The question here is which share of S replaced by Se gives SiS2 (I-42d) a lattice parameter c of 8.8749 Å, to within 0.0200 Å. Calculations with PBEsol, run in GPAW 26.7.0, are used to answer it. Calculations are available only at the following settings: 0, 25, 50, 75 and 100 %.

A first calculation at 0 % returns 8.6237 Å. At the outer end of the range, the first run fell short of the target. This leaves one direction open, and the protocol continues with 50 %. The value obtained there is 8.8779 Å. This value satisfies the tolerance, so the protocol stops at this point. For reference, interpolating between the runs gives about 49.4 % as the setting for exactly 8.8749 Å.